# Screening crystals that contain thallium by volume per atom

Which of 10 crystals that contain thallium reaches a volume per atom of 14.43 Å³, within 0.90 Å³? We answer by computing candidates in turn with PBEsol in VASP 6.6.1. For guidance, the known mean atomic mass of each candidate appears below.

```
candidate	structure	mean atomic mass (u)
TlBiS2	P6_3/mmc	119.37
ScZr2TlO6	Amm2	52.78
Ca3Tl2Cd	P-3m1	106.90
TlSbI4	Cmmm	138.96
Tl3IBr2	P-6m2	149.97
AlTlF4	I4/mcm	51.23
InTlP2	P4/mmm	95.29
Cs2TlAgCl6	P4/mmm	79.08
TlFe3Te3	P6_3/m	107.82
TlH3	ReO3 type	51.85
```

In earlier results for crystals that contain thallium, a higher mean atomic mass usually accompanies a larger volume per atom. Candidates are chosen with this in mind.

The first candidate is TlFe3Te3. Its volume per atom comes out as 21.64 Å³.

This exceeds the target. The next candidate has a lower mean atomic mass. We choose Cs2TlAgCl6, with 79.08 u, which yields 29.03 Å³.

Cs2TlAgCl6 departs from the expected trend. Its result lies further from the target. Other factors besides the mean atomic mass must matter. Since the value is above the target, we try AlTlF4, with a lower mean atomic mass of 51.23 u. This gives 13.71 Å³.

The target, 14.43 Å³, is thus met by this crystal. In total the search took three runs.